## Search among crystals that contain gallium for a target formation energy

The task is to find, among 14 crystals that contain gallium, one with a formation energy of −1.4101 eV/atom within 0.0800 eV/atom. The formation energy is calculated with LAK in VASP 6.6.1, candidate by candidate. The mean atomic mass is available for all candidates:

\begin{tabular}{lrr}
\hline
candidate & structure & mean atomic mass (u) \\
\hline
AlGa4Sb4As & Cm & 87 \\
SrTiGa2O6 & R32 & 37 \\
Ta3Ga & Cmmm & 153 \\
Al2GaInN4 & Cm & 37 \\
Al2GaN3 & P3m1 & 28 \\
GaAl3N4 & P-4m2 & 26 \\
Ga2O3 & R3m & 37 \\
AlGa3Ir4 & Im-3m & 126 \\
Li8AlGa3Rh4 & P-43m & 44 \\
AlGaIn4N6 & P3 & 53 \\
AlGaPN & P3m1 & 35 \\
AlGa & CsCl type & 48 \\
Ga3SbPN & P3m1 & 63 \\
Ga2InBN4 & Pm & 40 \\
\hline
\end{tabular}

Among crystals that contain gallium, a higher mean atomic mass has mostly gone with a higher formation energy in earlier results, and the choice follows this.

Li8AlGa3Rh4 comes first and gives −0.4909 eV/atom. This is too high, so next is a crystal with a lower mean atomic mass: GaAl3N4, with 26 u. It gives −1.3617 eV/atom. The target of −1.4101 eV/atom is met, and the search ends with this crystal.